Aim: find the pressure at which TiMo (Cmmm) has a mean nearest-neighbour distance of 2.6620 Å, within 0.0030 Å, using PET-OMat-S in UPET. We can run at 0, 4, 8, 12 and 16 GPa only.

A first run at 12 GPa yields 2.6097 Å. The current result is too low. This points to 8 GPa, because pressure usually brings the atoms closer together, and the run at 8 GPa gives 2.6252 Å.

A straight line through the two latest runs hits the target at about −1.5 GPa. At 0 GPa, the nearest available setting, the result is 2.6616 Å. The target, 2.6620 Å, is reached within tolerance, so the search ends here after three runs.